**Finding the thickness of a film with (10-11) faces that gives ZrB2 (P6/mmm) the wanted mean nearest-neighbour distance**

For ZrB2 (P6/mmm), the thickness of a film with (10-11) faces is varied until the mean nearest-neighbour distance is 2.025 Å within 0.002 Å. Each run is an r2SCAN calculation in the unnamed code. Possible settings: 6.5, 8.6, 10.8 and 12.9 Å only.

At 12.9 Å the result is 2.032 Å.
First run at an end of the range: too high. Remaining settings all lie on one side, and 10.8 Å is next, with 2.026 Å.
This is within the tolerance, so the search ends.